# Locating a prescribed effective electron mass among crystals of space group P-3m1

Of 8 crystals of space group P-3m1, one with an effective electron mass of 0.17 mₑ, within 0.01 mₑ, is sought. Each candidate is calculated in turn with PBE+D3(BJ) in SIESTA. Earlier calculations give the following values of minimum direct gap for the candidates.

| candidate | minimum direct gap (eV) |
|---|---|
| Mg2ZnO3 | 3.2 |
| CaMg2Bi2 | 0.6 |
| Ga2TeSe | 0.4 |
| Li2CuBr3 | 2.4 |
| GaInS2 | 1.1 |
| CuAg2Br3 | 0.4 |
| Na2CuBr3 | 1.8 |
| Al2Se3 | 1.2 |

Earlier results for crystals of space group P-3m1 show that those with a larger minimum direct gap mostly have a larger effective electron mass. This guides the choice among the candidates.

Run 1, Li2CuBr3: 0.30 mₑ.

Too high, so a crystal with a smaller minimum direct gap is next: GaInS2, with minimum direct gap 1.1 eV. It gives 0.16 mₑ.

This meets the target of 0.17 mₑ, so the search ends with this crystal.